**Screening films with (11-20) faces that contain selenium for a target ionisation energy**

The question is which of 11 films with (11-20) faces that contain selenium has an ionisation energy of 5.3 eV, within 0.1 eV. The ionisation energy is calculated for one candidate at a time, with LDA in CP2K. The geometries come from an earlier relaxation with PBEsol, a separate method.

The band gap of every candidate is known from earlier calculations. It is shown below.

| candidate | crystal structure | film | band gap (eV) |
|---|---|---|---|
| Pb5TeSeS3(11-20) | R3m | 8.6 Å | 1.046 |
| Zn4CdSe5(11-20) | R3m | 8.1 Å | 1.682 |
| MgCdSeS(11-20) | R3m | 8.3 Å | 2.020 |
| ZnCd3Se4(11-20) | P3m1 | 4.2 Å | 2.296 |
| Zn2SeS(11-20) | R3m | 7.8 Å | 2.118 |
| Pb5TeSe4(11-20) | R-3m | 4.4 Å | 1.348 |
| ZnHg4Te4Se(11-20) | R3m | 4.5 Å | 1.546 |
| Hg5Se2S3(11-20) | R3m | 6.4 Å | 1.059 |
| SnPb2Se3(11-20) | P-3m1 | 4.3 Å | 1.148 |
| Zn3Cd2SeS4(11-20) | R3m | 7.9 Å | 1.812 |
| MnZnSe2(11-20) | P3m1 | 4.0 Å | 0.971 |

We use a rule from earlier results for films with (11-20) faces that contain selenium. In these crystals, the ionisation energy mostly rises with the band gap. So a larger band gap points to a higher ionisation energy. The search begins with Pb5TeSeS3(11-20), which gives 4.9 eV. This is below the target. A larger band gap should help. Pb5TeSe4(11-20) has a band gap of 1.348 eV, and its result is 5.1 eV. Drawing a straight line through the two latest results gives a band gap of about 1.650 eV. The nearest candidate left is Zn4CdSe5(11-20), with a band gap of 1.682 eV. Its result is 5.8 eV. A straight line through the last two results puts the target at a band gap of about 1.443 eV. Among the remaining candidates, ZnHg4Te4Se(11-20) comes nearest, at 1.546 eV. It gives 5.3 eV. This value is close enough to 5.3 eV. The search is complete after four runs.